# Worked example: choosing among films that contain arsenic by electron affinity

Consider 10 films that contain arsenic. Using r2SCAN in the unnamed code, we calculate the electron affinity candidate by candidate until one reaches 4.04 eV within 0.06 eV. From earlier calculations we have the band gap for each candidate. These values are shown below.

| candidate | crystal structure | film | band gap (eV) |
|---|---|---|---|
| Al3InBAs5(11-20) | R3m | 7.9 Å | 1.2 |
| Al4SbAsP2(11-20) | R3m | 4.1 Å | 2.3 |
| Ga3AsN2(010) | Cmc2_1 | 8.9 Å | 1.5 |
| GaInBiAs(11-20) | R3m | 13.2 Å | 0.5 |
| GaInAsN(11-20) | R3m | 7.6 Å | 0.8 |
| ZnSnAsP(010) | Cc | 12.2 Å | 0.8 |
| AlGa2As3(100) | Imm2 | 6.0 Å | 0.6 |
| RbPb2AsBr2(11-20) | P-6m2 | 4.3 Å | 1.6 |
| CdGeAs2(110) | I-42d | 12.6 Å | 0.9 |
| KHgAs(11-20) | P6_3/mmc | 4.5 Å | 1.4 |

For films that contain arsenic, earlier results indicate that band gap and electron affinity mostly run against each other. A larger band gap tends to mean a smaller value of electron affinity, and we let this steer the search.

We start with CdGeAs2(110), for which the calculation gives 4.37 eV. The value lies above the target, so the next candidate should have a larger band gap. We take Al3InBAs5(11-20), with 1.2 eV, and obtain 4.08 eV. We have therefore found the crystal we were looking for, after two runs in total.